Aim: find the strain along [100] under uniaxial stress at which ZnSiN2 (Pna2_1) has a volume per atom of 10.24 Å³, within 0.01 Å³. The runs use PBEsol in VASP. Only -1.5, -0.75, 0, +0.75 and +1.5 % are on offer as run settings.

We begin at 0 %, which gives 10.28 Å³.

-0.75 % was chosen next because stretching a crystal usually gives it more volume and the last value was too high. It comes out at 10.24 Å³.

That is near enough to 10.24 Å³. Search finished after two runs.